**A crystal with a chosen electron affinity among films with (001) faces**

Among 12 films with (001) faces, we look for one with an electron affinity of 2.918 eV, within 0.200 eV. Each candidate is calculated in turn with HSE06@PBE in GPAW. All structures were taken after a relaxation with r2SCAN. Earlier calculations give the band gap of each candidate:

| candidate | crystal structure | film | band gap (eV) |
|---|---|---|---|
| ZrO2(001) | P2_1/c | 10.3 Å | 5.5 |
| In2O3(001) | C2/m | 19.8 Å | 2.3 |
| RuS2(001) | Pnnm | 19.8 Å | 1.0 |
| NaCl(001) | rock salt | 14.0 Å | 6.4 |
| NaMgF3(001) | Pnma | 8.0 Å | 8.0 |
| PbSe(001) | rock salt | 9.2 Å | 1.2 |
| MgF2(001) | Pa-3 | 4.9 Å | 8.1 |
| GeSnO4(001) | I4_1/a | 8.0 Å | 3.0 |
| Pb2TeSe(001) | C2/m | 14.5 Å | 1.0 |
| PbF2(001) | P4_12_12 | 8.0 Å | 5.7 |
| RbF(001) | rock salt | 17.2 Å | 6.8 |
| Ga2O3(001) | C2/m | 22.6 Å | 2.9 |

Among films with (001) faces, a larger band gap has mostly gone with a smaller electron affinity in earlier results, and the search uses this.

The calculation for RbF(001), the first candidate, gives 0.654 eV.

Since the value falls short of the target, GeSnO4(001) follows, with a smaller band gap of 3.0 eV. It yields 6.221 eV.

Based on a straight line through the last two values, the target lies at a band gap of approximately 5.3 eV. The closest candidate not yet calculated is ZrO2(001), at 5.5 eV, and its result is 2.789 eV.

This result lies within the tolerance, which identifies the crystal being searched for.